Screening crystals of space group P3m1 for a chosen maximum zone-centre phonon frequency without LO shift

I look among 11 crystals of space group P3m1 for one with a maximum zone-centre phonon frequency without LO shift of 357 cm⁻¹, to within 10 cm⁻¹. Each candidate is calculated in turn with PBE+D3(BJ) in CP2K. The bulk modulus of every candidate is known from earlier calculations. I list them here.

| candidate | bulk modulus (GPa) |
|---|---|
| Cd2AsCl | 30.8 |
| Al2BiAs | 53.7 |
| Sn2SeS3 | 37.9 |
| AlInBi2 | 38.8 |
| LaInTe3 | 32.1 |
| GaIn2Sb3 | 43.5 |
| LaAlTe3 | 30.8 |
| AlInSbP | 57.8 |
| In2CS | 70.8 |
| ZnHgSe2 | 53.2 |
| Al2GaAsN2 | 117.9 |

Among crystals of space group P3m1, a higher bulk modulus has mostly gone with a higher maximum zone-centre phonon frequency without LO shift in earlier results, so I let the bulk modulus guide my choice.

I start with Al2GaAsN2: 621 cm⁻¹.

That is above the target. I move to a lower bulk modulus and take AlInSbP (57.8 GPa), which gives 409 cm⁻¹.

Drawing a straight line through the last two points, I expect the target near a bulk modulus of 43.1 GPa. I take GaIn2Sb3 (43.5 GPa) and get 221 cm⁻¹.

The linear estimate from the last two results is a bulk modulus of roughly 53.8 GPa. The closest remaining candidate is Al2BiAs, at 53.7 GPa. Result: 354 cm⁻¹.

This crystal meets the target of 357 cm⁻¹, and the search is over.